## Screening crystals of space group Cm that contain nitrogen for a chosen formation energy

Target: a formation energy of -1.46 eV/atom, with a tolerance of 0.02 eV/atom, from a pool of 11 crystals of space group Cm that contain nitrogen. We calculate candidates one by one with PBEsol in Quantum ESPRESSO 7.5. The table shows the volume per atom of every candidate, taken from earlier calculations.

| candidate | volume per atom (Å³) |
|---|---|
| NbMoN2 | 10.17 |
| Y3ScGaInN6 | 12.64 |
| GaAl3N4 | 10.69 |
| YScIn2N4 | 12.63 |
| ZrTa3Nb2N3 | 13.47 |
| Y3Al2InN6 | 14.28 |
| YAl3N4 | 12.18 |
| In5BN6 | 13.66 |
| Ti3Ta2CN4 | 10.18 |
| TaNb4N5 | 10.64 |
| HfTi5C3N3 | 10.00 |

For crystals of space group Cm that contain nitrogen, earlier results point to a pattern: when the volume per atom is larger, the formation energy is mostly higher as well. We choose candidates with that in mind. We start with ZrTa3Nb2N3: -1.16 eV/atom. That is too high, so the next pick has a smaller volume per atom: YAl3N4, at 12.18 Å³. It gives -1.34 eV/atom. Too high, which points to a smaller volume per atom. GaAl3N4, at 10.69 Å³, gives -1.27 eV/atom. GaAl3N4 broke the pattern and moved away from the target. Volume per atom is only a guide, and we continue the search. Since that is too high, we choose HfTi5C3N3, with a smaller volume per atom of 10.00 Å³, and obtain -1.45 eV/atom. This is the crystal we were after, found after four runs.